Which biaxial strain in its plane gives MoSeS (single layer) the wanted mean nearest-neighbour distance

At what biaxial strain in its plane does the mean nearest-neighbour distance of MoSeS (single layer) reach 2.5019 Å, within 0.0020 Å? Calculations with GFN1-xTB in tblite answer the question. Runs were possible at a fixed set of values, namely -2, -1, 0, +1 and +2 %.

We start at 0 %. The result is 2.4946 Å.
The value stands too low at this point. Because stretching a crystal usually moves its atoms apart, the right move is clear. The search goes to +1 %. There it finds 2.5025 Å.
This result is close enough to the target of 2.5019 Å. The search is over after two runs.
Interpolation between the runs suggests that +0.92 % would give exactly 2.5019 Å.